Screening of films that contain tungsten for a given density of states near the Fermi level

We screen 10 films that contain tungsten for a density of states near the Fermi level of 0.41 states/eV per atom, with a tolerance of 0.02 states/eV per atom. Each calculation uses PBE in Quantum ESPRESSO and treats a single candidate. For each candidate, the mean nearest-neighbour distance is known from previous calculations. These values are shown below.

```
candidate	crystal structure	film	mean nearest-neighbour distance (Å)
NbWCN(11-20)	P3m1	8.8 Å	2.1290
W3SbP2(100)	–	9 Å, Sb at the surface	2.5314
WSiGe(110)	Cmcm	12.1 Å	2.5601
Ta4WC5(100)	I4/m	10.6 Å	2.1256
RuWN(100)	P4/nmm	7.1 Å	2.2022
Fe3Co5W2(010)	–	10 Å, W at the surface	2.4498
W2Mo(100)	C2/m	14.3 Å	2.6985
AgW2(010)	Fmmm	6.6 Å	2.6763
NbW(010)	Cmmm	18.2 Å	2.7677
VWO4(100)	Cmmm	10.0 Å	1.9037
```

Among films that contain tungsten, those with a larger mean nearest-neighbour distance mostly have a higher density of states near the Fermi level, according to earlier results. The search uses this trend.

The first candidate is W3SbP2(100). Its density of states near the Fermi level comes out as 0.62 states/eV per atom. Since the value is above the target, we try RuWN(100), with a smaller mean nearest-neighbour distance of 2.2022 Å. This gives 0.66 states/eV per atom. Contrary to the trend, RuWN(100) takes us further from the target. This shows that the mean nearest-neighbour distance does not decide everything. We continue. Since the value is above the target, we try VWO4(100), with a smaller mean nearest-neighbour distance of 1.9037 Å. This gives 0.43 states/eV per atom. This lies within the tolerance, so this crystal is the one looked for.